Target: a band gap of 4.181 eV (tolerance 0.004 eV) for PbF2 (Pnma), adjusted through the thickness of a film with (001) faces. Method: LDA, GPAW 26.7.0. The calculations used crystal structures that had been relaxed with r2SCAN. Within this data set, the setting takes the values 3.8, 7.6, 11.5 and 15.3 Å only.

A first run was made at 11.5 Å. It gives 4.188 eV. The value is too high. To determine the direction of change, a second run at 7.6 Å was made, which gives 4.302 eV. The direction of the last step was wrong. Reversing it, the run at 15.3 Å gives 4.179 eV. This is within the tolerance, and the search ends after three runs.